# Si8GeSn3 (Cm): the strain along [010] under uniaxial stress needed for a target transverse strain

The aim is the strain along [010] under uniaxial stress at which the transverse strain of Si8GeSn3 (Cm) comes to -0.56 %, within 0.05 %. The runs use PET-OMAD-S in UPET 0.3.1. Only the settings -2, -1, +1 and +2 % can be computed.

Run one, at -2 %: 0.49 %. The value so far is too high. Since a crystal that is stretched in one direction usually shrinks across it, the next run uses +1 %, which gives -0.26 %. The linear estimate from the last two runs is about +2.2 %. The closest setting available is +2 %, which gives -0.53 %. This matches the target within the tolerance. The search ends here, after three runs.